Search among crystals that contain hafnium for a target Young's modulus

Calculations with MACE-MPA-0+D3(BJ) in MACE 0.3.16 are made for one candidate at a time to find which of 10 crystals that contain hafnium has a Young's modulus of 116.12 GPa to within 7.00 GPa.

Starting point: mean nearest-neighbour distance per candidate, from earlier calculations.

| candidate | structure | mean nearest-neighbour distance (Å) |
|---|---|---|
| Zr2Hf3S10 | C2/m | 2.5368 |
| HfTiGe2O8 | I-4 | 1.8355 |
| Hf2TiSe3S3 | P3m1 | 2.5369 |
| ZrHfN2O | Cm | 2.1172 |
| ZrHfBr6Cl2 | P1 | 2.5001 |
| Sr2HfSnO6 | P4/m | 2.1770 |
| Sc2HfSiO7 | Cm | 1.8257 |
| HfSiO4 | Pmn2_1 | 1.8605 |
| Hf2Zn2GeO8 | C2/m | 1.9676 |
| Hf5SeS9 | P3m1 | 2.5436 |

Earlier results for crystals that contain hafnium show that those with a larger mean nearest-neighbour distance mostly have a lower Young's modulus. This guides the choice of candidates.

The search begins with Hf2Zn2GeO8, for which the result is 63.44 GPa. Too low. Moving to a smaller mean nearest-neighbour distance, Sc2HfSiO7 (1.8257 Å) is calculated and yields 115.15 GPa. This is the crystal that was looked for, and the search ends.